Suppose we need a crystal with an elastic constant C11 of 145.80 GPa, within 10.00 GPa, and we have 11 crystals of three elements to choose from. The elastic constant C11 is calculated with optB88-vdW in CP2K 2026.2, one candidate at a time. The table below lists the volume per atom of all candidates, taken from calculations done earlier.

| candidate | structure | volume per atom (Å³) |
|---|---|---|
| GaInSe2 | R3m | 28.2 |
| YGaN2 | P-4m2 | 15.0 |
| LaAgO2 | R-3m | 19.9 |
| BaIBr | P3m1 | 45.7 |
| ZrGeN2 | R-3m | 13.3 |
| BaTiS3 | P3m1 | 24.2 |
| Ti3AuC | Pm-3m | 14.6 |
| LiTaTe2 | P6_3/mmc | 23.2 |
| Bi2Te2Se | R-3m | 34.6 |
| In2SbAs | R3m | 33.5 |
| ReSeS | R3m | 19.3 |

For crystals of three elements, earlier results suggest that a larger volume per atom usually goes together with a lower elastic constant C11. This gives us a useful hint about which candidate to try next.

For Ti3AuC, the first candidate, the result is 362.63 GPa.

Since the result is too high, the next candidate should have a larger volume per atom. Bi2Te2Se, at 34.6 Å³, gives 71.19 GPa.

A linear estimate from the last two results gives a volume per atom of about 29.5 Å³. The closest remaining candidate is GaInSe2, at 28.2 Å³. The result is 67.07 GPa.

For GaInSe2 the rule of thumb fails, since the value moved away from the target. We keep in mind that the volume per atom is not all that counts and continue. To bring the value up toward the target, we pick a crystal with a smaller volume per atom, namely LaAgO2 with 19.9 Å³. It yields 142.57 GPa.

We have found a suitable crystal: LaAgO2, with 142.57 GPa, after four runs in total.